Aim: find the biaxial strain in the (001) plane at which PbTiO3 (P4mm) has a band gap of 3.37 eV, within 0.01 eV. The runs use G0W0@LDA in ABINIT. Before these calculations, all structures were relaxed with PBEsol. The set-up allows -3, -2, -1 and 0 % only, so any answer has to come from one of these.

A first calculation at 0 % comes out at 3.24 eV. Value too low on the first run, at the limit of the range. With only one side left to try, -2 % is the obvious next step. It returns 3.33 eV. The last two runs, joined by a straight line, point to roughly -2.9 %. Running at -3 %, the nearest available, gives 3.37 eV. This meets the target of 3.37 eV to within the tolerance, and the search ends.